What strain along [001] under uniaxial stress gives AlInP2 (P-4m2) the volume per atom we want?

The question here is which strain along [001] under uniaxial stress brings the volume per atom of AlInP2 (P-4m2) to 23.860 Å³, within 0.010 Å³. We answer it with GFN1-xTB calculations in tblite 0.8.0. Results can be obtained for -1, 0, +1 and +2 % and nothing in between.

At 0 %, the first calculation comes out at 23.752 Å³. The value so far is too low. Since stretching a crystal usually gives it more volume, the next setting to try is +1 %, which gives 23.818 Å³. The linear estimate from the last two runs is about +1.6 %. The nearest setting to that is +2 %, and the run there gives 23.885 Å³. Neither +1 % nor +2 % works. These neighbouring settings give results on either side of the target of 23.860 Å³, but both fall outside the tolerance. The best we can do is +2 %, which gives 23.885 Å³, while a straight line between the two results crosses the target at about +1.6 %.